At which thickness of a film with (11-20) faces does the ionisation energy of Zn3CdSe2S2 (P3m1) reach 5.914 eV, within 0.010 eV? Calculations with revPBE in GPAW answer this. Prior to the calculations, PBE was used to relax the crystal structures. Runs could be performed at 4, 6, 8 and 10 Å and at no other settings.

To begin with, a run at 6 Å gives 5.846 eV. The value falls short of the target, and with only one run the direction is unknown. A second run at 4 Å gives 5.907 eV. The result falls within the tolerance, which concluded the search.